Which of 8 crystals that contain copper has a band gap of 1.11 eV, within 0.10 eV? We calculate the band gap for one candidate at a time, with GLLB-SC in GPAW. Before these calculations, the structures had been relaxed with HSE06.

Here are the candidates with their mean atomic mass, which is already known.

\begin{tabular}{lr}
\hline
candidate & mean atomic mass (u) \\
\hline
GaCuTe2 (I-42d) & 97.1 \\
BaCu2O2 (I4\_1/amd) & 59.3 \\
SrCu2O2 (I4\_1/amd) & 49.3 \\
GaCuSe2 (I-42d) & 72.8 \\
SrCuSeF (P4/nmm) & 62.3 \\
ScCuS2 (R-3m) & 43.2 \\
GaCuS2 (I-42d) & 49.3 \\
ZnCu2SiTe4 (I-42m) & 91.4 \\
\hline
\end{tabular}

For crystals that contain copper, earlier results point one way. When the mean atomic mass is higher, the band gap is mostly smaller. That helps decide which candidate to try.

We start with GaCuS2. The result is 2.18 eV. That is too high. So the next crystal should have a higher mean atomic mass. We pick GaCuSe2, with 72.8 u. It gives 1.05 eV. This crystal is the one that was sought, and the search stops.